Problem: at which biaxial strain in the (0001) plane does the Fermi velocity of Al (P6_3/mmc) reach 13.570 ×10⁵ m/s, within 0.010 ×10⁵ m/s? We answer this with r2SCAN calculations in GPAW. Calculations are available only at the following settings: 0, +1, +2 and +3 %.

The first run, at 0 %, gives 13.794 ×10⁵ m/s. Our first choice was an extreme setting, and it produced a value that is too high. Only one side of the range is left to search. Running +2 % gives 13.595 ×10⁵ m/s. Continuing in the same direction to +3 % gives 13.570 ×10⁵ m/s. That value lies close enough to the target of 13.570 ×10⁵ m/s, and the search stops after three runs.